**Target volume per atom for GaIn3AsP3 (R3m), varying the biaxial strain in the (0001) plane**

The question is at which biaxial strain in the (0001) plane the volume per atom of GaIn3AsP3 (R3m) comes to 24.06 Å³, within 0.07 Å³. It is settled by PBEsol calculations run in VASP. The settings open to us are limited to -2, -1, 0, +1 and +2 %.

Run one is at 0 % and gives 24.73 Å³. Stretching a crystal usually gives it more volume. With the current value too high, that points to -2 %, which gives 24.03 Å³. Target reached within the tolerance after two runs, so no further runs are needed.